# Finding the pressure at which NbP (I4_1md) reaches a set density

Question: which pressure gives NbP (I4_1md) a density of 6.614 g/cm³, within 0.010 g/cm³? It is answered by runs with PBEsol in Quantum ESPRESSO 7.5. Results can be obtained for 0, 2.5, 5 and 7.5 GPa, and for no other settings.

Starting at 2.5 GPa, the result is 6.700 g/cm³. Next step: 0 GPa, chosen because the value is too high and pressure raises the density. This run gives 6.617 g/cm³. This is within the tolerance, so the search ends here.